**NbCoGe (half-Heusler): matching a target band gap by adjusting the share of Ge replaced by Si**

This search asks which share of Ge replaced by Si gives NbCoGe (half-Heusler) a band gap of 0.838 eV, within 0.002 eV. The calculations are done with PBEsol in VASP. Runs can be done at 0, 25, 50, 75 and 100 %, but not at any setting in between or beyond.

Our starting point is 75 %, which gives 0.843 eV.

That is too high, and one run does not show which way to go, so a second run is made at 25 %. It gives 1.008 eV.

This took us further from the target, so we switch sides and run at 100 %. The result is 0.838 eV.

That is close enough to the target of 0.838 eV, so the search ends after three runs.